The share of Cl replaced by I that gives NaCl (rock salt) a chosen volume per atom

The target is a volume per atom of 27.8 Å³ for NaCl (rock salt), within 0.5 Å³. The setting to vary is share of Cl replaced by I. Each run uses PET-OMAD-S in UPET. The settings at which a calculation may be performed are restricted to 0, 25, 50, 75 and 100 %.

Start at 0 %. The result is 22.1 Å³. An end setting was tried first, and the value was too low. The remaining settings all lie on one side of it. Next comes 25 %, which gives 25.3 Å³. Draw a straight line through the last two results. It meets the target near 45 %. The closest setting is 50 %, which gives 28.1 Å³. This is within the tolerance. The search ends here.